Among 9 sheets that contain indium, find one with an ionisation energy of 7.78 eV to within 0.08 eV. Each candidate needs its own HSEsol calculation in VASP 6.6.1. Before these calculations, each crystal structure had been relaxed with PBEsol.

We start from known values. Earlier calculations give the band gap listed here for each candidate.

\begin{tabular}{lr}
\hline
candidate & band gap (eV) \\
\hline
InSe & 2.505 \\
InS & 2.857 \\
In2SeS & 2.602 \\
InBiBr6 & 3.893 \\
InBr3 & 4.219 \\
InTe & 2.362 \\
InF & 2.356 \\
In2SbAsTe3Se3 & 0.875 \\
In2S3 & 2.652 \\
\hline
\end{tabular}

In sheets that contain indium, band gap and ionisation energy mostly move together. Those with a larger band gap tend to have a higher ionisation energy. We choose with this in mind. Our first choice is InBr3. The calculation gives 8.17 eV. A smaller band gap should bring the value down. So we try InS, at 2.857 eV. The result is 7.01 eV. The last two results, joined by a straight line, point to a band gap of roughly 3.761 eV. Next: InBiBr6 (3.893 eV), result 7.78 eV. This crystal meets the target of 7.78 eV. The search is complete.